## Locating the strain along [1-100] under uniaxial stress at which WMo3Se8 (P-6m2) reaches a set transverse strain

We want the strain along [1-100] under uniaxial stress at which WMo3Se8 (P-6m2) has a transverse strain of 0.105 %, to within 0.020 %. The runs use PBE+D3(BJ) in the unnamed code. The available settings are -1, -0.5, +0.5 and +1 %. There are no runs at any other setting.

First run, at +0.5 %: −0.090 %.

We know that a crystal that is stretched in one direction usually shrinks across it. With the current value too low, that points to −0.5 %, and the run there gives 0.091 %.

That is close enough to 0.105 %, within the tolerance, so the search ends after two runs.